For SiC (P-6m2), the aim is a maximum zone-centre phonon frequency without LO shift of 1057.0 cm⁻¹, within 3.0 cm⁻¹, and the quantity to be varied is the biaxial strain in the (0001) plane. The calculations were carried out at the rev-vdW-DF2 level in Quantum ESPRESSO. Calculations are, however, available only at -1.5, -1, -0.5 and 0 %, so the answer must be drawn from these settings alone.

At 0 %, the calculation yields 998.1 cm⁻¹. At the extreme setting tried first, the value came out too low. This leaves only the settings on one side of it, and of these −0.5 % is the next to be tried, yielding 1017.5 cm⁻¹. Taking the last two results to lie on a straight line gives an estimate of about −1.52 %, and the run is made at the nearest available setting, −1.5 %. It gives 1057.2 cm⁻¹. This falls within the tolerance, and the search concludes after three runs.